**A crystal with a chosen effective hole mass among crystals of three elements**

The task is to find, among 11 crystals of three elements, a crystal whose effective hole mass is 0.171 mₑ within 0.020 mₑ. Calculations with PBEsol+D3(BJ) in VASP 6.6.1 treat one candidate after another. A relaxation with r2SCAN preceded these calculations and fixed the structures. Earlier calculations give the band gap of each candidate:

| candidate | structure | band gap (eV) |
|---|---|---|
| SrIn2Se4 | Cccm | 1.6 |
| GaIn3S6 | R3 | 0.3 |
| GaAlAs2 | Cm | 0.8 |
| InAlSb2 | I-42d | 0.5 |
| GaAlP2 | Cm | 1.5 |
| AlInP2 | I-42d | 1.6 |
| SrCa2As2 | P-3m1 | 1.5 |
| Al3InO6 | R-3 | 3.8 |
| Ga7As6P | R3 | 0.6 |
| Ga5AsP4 | Imm2 | 1.3 |
| AlInAs2 | I-42d | 0.7 |

For crystals of three elements, previous calculations show a trend: the band gap and the effective hole mass mostly rise together. A larger band gap therefore suggests a larger effective hole mass.

Starting with SrCa2As2, we obtain an effective hole mass of 0.489 mₑ.

To lower the result, we choose GaAlAs2, whose band gap of 0.8 eV is smaller. The calculation gives 0.179 mₑ.

This crystal is therefore the one sought, and the search ends after two runs.